Target volume per atom of TaNbW2Se8 (Pmm2): scan over share of Se replaced by S

This search looked for the share of Se replaced by S at which TaNbW2Se8 (Pmm2) had a volume per atom of 18.0 Å³, within 0.1 Å³. All runs used PBE+D3(BJ) in GPAW 26.7.0. Only the settings 0, 25, 62.5, 87.5 and 100 % were accessible to the calculations.

At 0 %, the first calculation gave 20.5 Å³. The first result, obtained at the end of the available range, was too high. Only one direction was left to search, and 25 % was tried next. It gave 19.9 Å³. Since the last step had not gone far enough, the next run was at 62.5 %. The result was 19.0 Å³. That moved toward the target without reaching it, and we continued to 87.5 %, which gave 18.3 Å³. Drawing a straight line through the last two results gave about 98 % for the target. The run at 100 %, the nearest possible setting, gave 18.0 Å³. This met the requirement, and no further runs were made.